The thickness of a hydrogen-capped film with (110) faces at which the minimum direct gap of SiGe2Sn (I-42d) reaches 1.4 eV, within 0.1 eV, was determined from PBEsol calculations performed with VASP. The available settings are restricted to 4.1, 6.2, 8.2 and 10.3 Å.

At 8.2 Å, a value of 1.1 eV was obtained.

As the result fell short of the target and one run does not indicate the direction, a second calculation was performed at 4.1 Å, yielding 2.0 eV.

As the results at 4.1 Å and 8.2 Å enclose the target, the next calculation was carried out at 6.2 Å, which gave 1.4 eV.

This is within the tolerance, and the search was therefore ended.

A complete list of the runs, given in the order of execution, is provided in the table below.

```
thickness (Å)  minimum direct gap (eV)
8.2                                1.1
4.1                                2.0
6.2                                1.4
```